# Selection from films with (100) faces by band gap

The band gap was to come to 5.46 eV, within 0.10 eV, for one of 13 films with (100) faces. The candidates were calculated singly with r2SCAN in the unnamed plane-wave code.

Each candidate's mean nearest-neighbour distance, known from previous calculations, is shown in the table below.

```
candidate         crystal structure                               film  mean nearest-neighbour distance (Å)
TaW(100)                       Cmmm                             11.2 Å                                2.703
Ba2ZrO4(100)                 I4/mmm                             10.4 Å                                2.238
BaAl4(100)                   I4/mmm                             11.3 Å                                2.852
Ag2GeO3(100)                   Pmmn                              9.1 Å                                1.886
ScZnPd(100)                    Cmcm                              4.3 Å                                2.619
SnSiO4(100)                 P-42_1m                              9.1 Å                                1.747
Si3SnCl(100)                      –  13 Å, H-capped, Cl at the surface                                2.300
CaCo2Si2(100)                     –            10 Å, Co at the surface                                2.375
Sr2TiO4(100)                 I4/mmm                              3.9 Å                                2.048
ScPO4(100)                      I-4                              5.7 Å                                1.607
RuWO4(100)                     Cmmm                             13.6 Å                                1.911
Zr2Sb(100)                   I4/mmm                              6.1 Å                                2.906
Zn4BeTe2Se3(100)               Imm2                              8.1 Å                                2.404
```

For films with (100) faces, a larger mean nearest-neighbour distance had mostly gone with a smaller band gap in earlier results, and this was used to decide which candidate to try. For SnSiO4(100), the first candidate, the band gap came out as 2.75 eV. Being too low, the result pointed to a smaller mean nearest-neighbour distance. ScPO4(100) (1.607 Å) was calculated next and gave 5.41 eV. Its result matched 5.46 eV within the tolerance, which made it the crystal looked for.